Among 14 films with (001) faces, one with an ionisation energy of 5.029 eV, within 0.100 eV, is sought. Each candidate gets its own SCAN calculation in VASP 6.6.1. The crystal structures had been relaxed with PBE before these calculations. Known band gap of the candidates, taken from earlier calculations:

```
candidate,crystal structure,film,band gap (eV)
Si(001),diamond,"9.6 Å, H-capped",1.590
TiO2(001),Pbcn,7.4 Å,2.475
Si5Se2O8(001),–,"9 Å, Se at the surface",2.788
ZrO2(001),I4_1/amd,13.5 Å,3.574
ZrHfO4(001),P2_1/c,10.8 Å,4.027
Mg2ZnO3(001),Immm,18.1 Å,1.918
CsGaS2(001),C2/c,13.8 Å,3.005
SiGeO4(001),P2_1/c,4.7 Å,1.935
KSbSe2(001),P2/c,18.8 Å,1.217
CaWO4(001),I4_1/a,8.6 Å,4.328
SnTe(001),rock salt,12.8 Å,0.457
TaNO(001),P2_1/c,10.3 Å,2.119
SiGe(001),Pmma,"22.4 Å, H-capped",0.914
MgO(001),rock salt,17.0 Å,4.223
```

Guide for the choice: in earlier results for films with (001) faces, band gap and ionisation energy mostly rise together, a larger band gap with a higher ionisation energy. A first calculation for Si5Se2O8(001) gives 6.759 eV. That is too high, so the next candidate should have a smaller band gap: SiGe(001), with 0.914 eV, which gives 4.728 eV. Following a straight line through the last two results, a band gap of about 1.192 eV should fit. KSbSe2(001), with 1.217 eV, is the nearest remaining and gives 5.092 eV. This is the crystal sought, and the search ends.